Among 12 crystals that contain gold, we looked for one with a density of 20.356 g/cm³, within 0.400 g/cm³. The density was calculated with r2SCAN in VASP 6.6.1, candidate by candidate. Each candidate came with a known mean atomic mass, shown below.

```
candidate     structure  mean atomic mass (u)
CuAu2Bi         Heusler                 166.6
Cs2AgAuO2          Amm2                 100.4
Ni2Cu3Au4Sn3       P3m1                 121.0
MgScAu6           P-6m2                 156.4
Ga3Au             Pm-3n                 101.5
GaAuRe2          P4/mmm                 159.8
AuPt3              Cmmm                 195.6
InAuSe2          I4/mcm                 117.4
Ni2AuSi         Heusler                  85.6
Al2AgAu             P-1                  89.7
AuPd             I4/mmm                 151.7
Cu7AuO4            P2/m                  58.8
```

Among crystals that contain gold, a higher mean atomic mass had mostly gone with a higher density in earlier results. We used this to choose.

Cu7AuO4 was calculated first. The density was 7.271 g/cm³. This was too low. We picked CuAu2Bi, with a higher mean atomic mass of 166.6 u. The result was 14.211 g/cm³. Too low. The next candidate needed a higher mean atomic mass. AuPt3 had 195.6 u and gave 20.524 g/cm³. This crystal met the target of 20.356 g/cm³. The search ended.